The aim is to find the biaxial strain in the (010) plane at which Si11Ge5 (Pm) attains an in-plane stress of 3.5 GPa (tolerance 0.4 GPa). Calculations with PBE in VASP 6.6.1 are used to answer this. Calculations are available only at the following settings: -2, -1, +1 and +2 %.

Starting at -1 %, the value obtained is -2.0 GPa. At this stage the result is too low. It is known that more stretching needs more tensile stress. The search therefore moves to +1 %, where the value is 1.8 GPa. From the last two runs, a linear estimate puts the target at approximately +1.9 %. The nearest setting that can be used is +2 %, which gives 3.5 GPa. The value is sufficiently close to the target of 3.5 GPa, and the search is complete after three runs.